I am looking for a crystal among 8 films that contain aluminium whose electron affinity is 2.401 eV, within 0.040 eV. Each candidate is calculated in turn with TASK in VASP. The structures used here come from earlier relaxations with HSE06.

For each candidate, the table below lists the band gap from earlier calculations.

```
candidate        crystal structure    film  band gap (eV)
AlCdAsSe(11-20)                R3m   8.2 Å            2.9
Al4GaAsP4(010)                  Cm   3.9 Å            3.1
Al4Sb2AsP(010)                  Cm  10.4 Å            1.4
ZnAlAsSe(11-20)                R3m   4.0 Å            3.7
SrAlGaSe4(100)              P4/nbm   3.8 Å            3.7
Sr3Al2O6(101)               I4/mmm   3.7 Å            4.4
InAlN2(010)                 Pna2_1  10.0 Å            2.4
NbAlO4(010)               P2_12_12   9.9 Å            3.4
```

For films that contain aluminium, earlier results suggest that a larger band gap mostly goes with a smaller electron affinity, and the choice of candidates follows this.

1. The first candidate is AlCdAsSe(11-20), and its electron affinity comes out as 3.022 eV.
2. Since the value is too high, a larger band gap is needed. NbAlO4(010) has 3.4 eV and gives 3.297 eV.
3. NbAlO4(010) does not follow the rule of thumb: its result moved away from the target. So band gap is not the whole story. The search goes on. Since the value is too high, a larger band gap is needed. Sr3Al2O6(101) has 4.4 eV and gives 0.328 eV.
4. That is too low, so the next candidate should have a smaller band gap: ZnAlAsSe(11-20), with 3.7 eV. It gives 2.417 eV.

With this, the crystal that meets the target of 2.401 eV is found, and the search ends.